The task is to pick from 12 crystals of space group Fm-3m that contain oxygen one whose minimum direct gap is 4.88 eV, to within 0.08 eV. I run HSE03 calculations in VASP for one candidate after another. Before these calculations, I relaxed the crystal structures with PBEsol. The table lists the mean atomic mass, which I already have for all candidates.

| candidate | mean atomic mass (u) |
|---|---|
| SrCaZr2O6 | 40.61 |
| SrCaTi2O6 | 31.94 |
| Ba2ScTaO6 | 59.66 |
| BaSrZr2O6 | 50.34 |
| SrCaSn2O6 | 46.11 |
| BaTi2PbO6 | 53.63 |
| SrCaHf2O6 | 58.07 |
| BaSrTi2O6 | 41.67 |
| BaSrHf2O6 | 67.79 |
| Sr2ZrTiO6 | 41.03 |
| Ba2TiSnO6 | 53.72 |
| BaCaTi2O6 | 36.91 |

In earlier results for crystals of space group Fm-3m that contain oxygen, the minimum direct gap is mostly larger when the mean atomic mass is higher. This tells me which candidate to try.

I start with Ba2ScTaO6, whose minimum direct gap comes out as 4.38 eV. To bring the value up I need a higher mean atomic mass, so I calculate BaSrHf2O6 (67.79 u) and find 4.93 eV. This crystal is the answer, and I need no further candidates.